This record addresses the following question: at which thickness of a film with (100) faces does the mean nearest-neighbour distance of Ga3SbS4 (I4/mmm) reach 2.53 Å, within 0.01 Å? The answer is determined by calculations with PBE in GPAW. Results exist for the settings 5.5, 8.2, 11 and 13.7 Å only. Intermediate settings were not computed.

At 11 Å, the initial calculation yields 2.57 Å.

As the result exceeds the target and its dependence is not yet known, a further run is made at 5.5 Å. It gives 2.52 Å.

The result is close enough to 2.53 Å, so no further runs are needed. The search took two runs.